We look for the strain along [001] under uniaxial stress at which Sc6CdB2Sb (P4/mmm) has a volume per atom of 19.906 Å³, within 0.030 Å³. The runs use PET-OMAD-S in UPET. Admissible settings: 0, +1.2, +2.4 and +3.6 %. No intermediate values can be computed.

First run: 0 %, result 19.555 Å³. With the value too low, the next setting is chosen on the side indicated by physics: stretching a crystal usually gives it more volume. This gives +1.2 %, with the result 19.724 Å³. A line through the last two points meets the target at about +2.5 %. The run at +2.4 %, the nearest setting, yields 19.894 Å³. The tolerance is met, so no further run is needed.